Question: which of 9 crystals that contain tantalum has a formation energy of -1.04 eV/atom, within 0.04 eV/atom? The formation energy is calculated for one candidate at a time with r2SCAN+SOC in the unnamed code. Earlier calculations give the following volume per atom for the candidates.

| candidate | structure | volume per atom (Å³) |
|---|---|---|
| Ta3WMo2 | P4/mmm | 16.679 |
| TaAl2Ru | I-4m2 | 15.095 |
| ScTaN2 | P6_3/mmc | 10.714 |
| TaMoN2 | P6_3/mmc | 10.393 |
| Ta2AlW | P4_2/mmc | 16.600 |
| Ta3In | P4/mmm | 18.690 |
| Ta2HgMo | Heusler | 17.713 |
| TaPt3 | Cu3Au type | 15.630 |
| TaNb3 | Fm-3m | 18.022 |

Among crystals that contain tantalum, those with a larger volume per atom have mostly had a higher formation energy in earlier results. The choice follows this trend.

First run on TaNb3: 0.00 eV/atom. The result is too high. The next candidate is TaAl2Ru, with a smaller volume per atom of 15.095 Å³. It gives -0.39 eV/atom. Since the value is above the target, ScTaN2 follows, with its smaller volume per atom of 10.714 Å³. It gives -1.87 eV/atom. No crystal found. The results and the search rule place the volume per atom of the wanted crystal between 10.714 Å³ and 15.095 Å³. None of the remaining untried candidates lies in that interval. Nearest value: -0.39 eV/atom, for TaAl2Ru.